### Finding the pressure that gives Zn (hcp) the mean nearest-neighbour distance we want

We want the pressure at which the mean nearest-neighbour distance of Zn (hcp) reaches 2.602 Å, within 0.003 Å, and we find it with PBE+D3(BJ) calculations in Quantum ESPRESSO 7.5. The runs are limited to 0, 2, 4, 6 and 8 GPa, and nothing in between.

We begin with 6 GPa, which gives 2.575 Å.

Right now we are too low. Here the physics helps: pressure usually brings the atoms closer together. That points us to 2 GPa, which gives 2.601 Å. We are within the tolerance now, so we can stop. In total it takes two runs.